This workflow searches 11 point defects in crystals that contain germanium for a gap between filled and empty levels of 0.94 eV, accepting results within 0.10 eV. Each candidate is calculated in turn with HSE06 in the unnamed code.

The candidates and their change in volume per atom, as found in earlier calculations, are as follows.

| candidate | crystal structure | defect | change in volume (%) |
|---|---|---|---|
| MgGeN2 | Pna2_1 | Ga-doped, cell of 32 atoms | 0.9 |
| CaGe2O5 | P-1 | 3.33% Se | 3.1 |
| Zn2GeSnAs4 | I-4 | Pb-doped, cell of 40 atoms | 0.5 |
| BaGeB2O6 | R-3 | 7.14% Al | 1.0 |
| Ge | P6_3/mmc | Co-doped, cell of 48 atoms | −1.0 |
| CdGeP2 | I-42d | Se-doped, cell of 32 atoms | 1.6 |
| Cu2GeSe2S | Cmc2_1 | P-doped, cell of 36 atoms | −0.2 |
| GeTe | R3m | Cd-doped, cell of 32 atoms | 0.5 |
| ZnGeN2 | Pna2_1 | Si-doped, cell of 32 atoms | 4.6 |
| ZnGeSb2 | I-42d | Sn-doped, cell of 32 atoms | 0.0 |
| Na2Ge3P3 | C2/m | Te-doped, cell of 48 atoms | 1.2 |

In earlier results for point defects in crystals that contain germanium, crystals whose change in volume per atom is larger mostly have a gap between filled and empty levels that is larger as well. This trend steers the search.

1. First, CaGe2O5 with 3.33% Se is calculated, giving 3.73 eV.
2. Since the value is too high, Ga-doped MgGeN2 is tried next because of its smaller change in volume per atom of 0.9 %. Its result is 0.88 eV.

This is the crystal the search was looking for, so it ends here.